# Finding a crystal with a given effective electron mass among crystals that contain calcium

Which of 15 crystals that contain calcium has an effective electron mass of 0.21 mₑ, within 0.02 mₑ? We calculate the effective electron mass one candidate at a time with PBEsol in GPAW. Below, each candidate is listed with its minimum direct gap from earlier calculations.

```
candidate,structure,minimum direct gap (eV)
CaSe,rock salt,2.9
RbCaBr3,cubic perovskite,4.3
CaMg2P2,P-3m1,2.4
Ca3SeO2,P-3m1,1.6
CaTeO3,P2_1/m,2.8
Ca3BiCl3,Pm-3m,1.7
Sr2Ca2SiGe,Pmn2_1,0.4
SrCaHf2O6,Fm-3m,3.7
CaZn3O4,P3m1,1.0
CaTaNO2,P4/mmm,0.4
CaHfSO2,P4/mmm,2.7
BaCaZrHfO6,Pmmm,3.4
CaAg2S2,P-3m1,0.8
Ca2ZnH6,I4/mmm,2.0
BaCaZr2O6,Amm2,3.7
```

Guiding the search is a trend seen earlier in crystals that contain calcium, whose members with a larger minimum direct gap mostly show a larger effective electron mass.

1. We start with CaAg2S2, which gives 0.15 mₑ.
2. Since the result falls short, the next pick has a larger minimum direct gap: CaZn3O4 at 1.0 eV, yielding 0.22 mₑ.

With this result, the crystal that was looked for is found after two runs.